Finding the pressure that gives Ba2ZrTaO6 (P4/mmm) its desired lattice parameter c

The aim here is to find the pressure at which Ba2ZrTaO6 (P4/mmm) attains a lattice parameter c of 8.2359 Å, to within 0.0050 Å. The answer comes from calculations with PBEsol, run in VASP. Calculations are available only at the following settings: 0, 2.5, 5 and 7.5 GPa.

Starting at 0 GPa gives a value of 8.2744 Å. It is well established that pressure usually shortens the lattice parameters. As the current result was too high, the setting 2.5 GPa was the sensible next choice, and it returned 8.2363 Å. The result falls within the tolerance, which concludes the search.